The target here is a volume per atom of 29.6 Å³ for SrHfBi2Sb2 (Aem2), accepted within 0.1 Å³. Runs at different values of the biaxial strain in the (100) plane are calculated with PET-MAD-S 1.6 in UPET until one meets it. No run can be made at settings other than -1.5, 0, +1.5 and +3 %.

The starting point is 0 %, and the result there is 30.1 Å³. The next setting follows from the fact that stretching a crystal usually gives it more volume. Since the value so far is too high, the run is made at −1.5 %, and the result is 29.6 Å³. That is close enough to the target of 29.6 Å³, and the search stops after two runs.